For Ga5Sb4As (Imm2), which strain along [100] under uniaxial stress gives a mean nearest-neighbour distance of 2.612 Å? Within 0.001 Å is close enough. Calculations with MACE-MPA-0 in MACE will tell. Runs are only possible at -1.5, -0.75, 0, +0.75 and +1.5 %.

To begin, we take −1.5 %. This yields 2.605 Å. The current value is too low. It is known that stretching a crystal usually moves its atoms apart. This points towards 0 %, which gives 2.612 Å. That is close enough to 2.612 Å. The search stops after two runs.